### Tuning the density of HfSe2 (CdI2 type) by strain along [0001] under uniaxial stress

To pin down the strain along [0001] under uniaxial stress at which HfSe2 (CdI2 type) had a density of 7.614 g/cm³, within 0.010 g/cm³, a series of rev-vdW-DF2 runs was made in Quantum ESPRESSO. Only a fixed set of settings was available for the simulations: -2, -1, 0, +1 and +2 %.

The search began at -1 %, which gave 7.550 g/cm³. With the current value too low, the search drew on a basic fact: stretching a crystal usually lowers its density. Following it, the next run was made at -2 % and gave 7.615 g/cm³. With that, the target of 7.614 g/cm³ was met, and the search stopped. The runs, interpolated, placed exactly 7.614 g/cm³ near -1.98 %.